To establish the isotropic strain that gives Mg2Sn (Fm-3m) a volume per atom of 24.55 Å³, within 0.10 Å³, a series of PBE calculations is run in the unnamed plane-wave code. Calculations are available only at -2.5, -2, -1, -0.5, 0, +0.5, +1, +1.5, +2 and +2.5 %.

A first calculation at 0 % yields 26.41 Å³. The value obtained so far is too high. Since a stretched lattice has more volume per atom, the next setting is -0.5 %, which gives 26.01 Å³.

The last two results, joined by a straight line, point to about -2.33 %. The nearest available setting is used, at -2.5 %, and gives 24.48 Å³. With this result inside the tolerance, the search is complete after three runs.